Which strain along [0001] under uniaxial stress gives Mn3Fe3Ge2 (P-6m2) a density of 8.717 g/cm³, to within 0.007 g/cm³? Runs with PBEsol in Quantum ESPRESSO 7.5 settle the question. For this task, you pick your runs from -4.5, -3, -1.5 and 0 % and from nothing else.

Run one uses 0 % and returns 8.670 g/cm³. The current value is too low. From physics we know that stretching a crystal usually lowers its density, so -3 % is the sensible next choice. It yields 8.768 g/cm³. The last two runs, joined by a straight line, suggest about -1.4 %. The closest available choice is -1.5 %, and it yields 8.721 g/cm³. The value is within the tolerance, and the search ends after three runs.